Candidates are 15 sheets that contain zirconium. Want work function at 5.099 eV, within 0.050 eV. LDA in VASP, one at a time.

Below is the mean nearest-neighbour distance for every candidate, taken from earlier calculations.

```
candidate,mean nearest-neighbour distance (Å)
ZrSnSe2S2,2.59
ZrHf3Te4Se4,2.70
ZrSnTe2SeS,2.66
ZrSiTe,2.75
ZrMoS4,2.42
ZrHfSe10,2.54
ZrTe2,2.86
Zr2VSe6,2.54
Zr2TiSe6,2.57
ZrTiSn2Te8,2.79
ZrTeSe,2.72
ZrSnSe3S,2.59
ZrTiSe4,2.56
ZrSnTe4,2.88
ZrSnSeS3,2.53
```

Earlier results on sheets that contain zirconium: as the mean nearest-neighbour distance rises, the work function mostly falls. A larger mean nearest-neighbour distance usually means a smaller work function. This guides which candidate to try. Zr2VSe6 first. Result: 5.600 eV. Over target, so larger mean nearest-neighbour distance next. Candidate ZrSnTe2SeS, mean nearest-neighbour distance 2.66 Å. Result: 5.609 eV. Wrong direction with ZrSnTe2SeS, despite its mean nearest-neighbour distance. Keep searching. Over target, so larger mean nearest-neighbour distance next. Candidate ZrTe2, mean nearest-neighbour distance 2.86 Å. Result: 5.121 eV. The crystal we looked for is found. The search ends.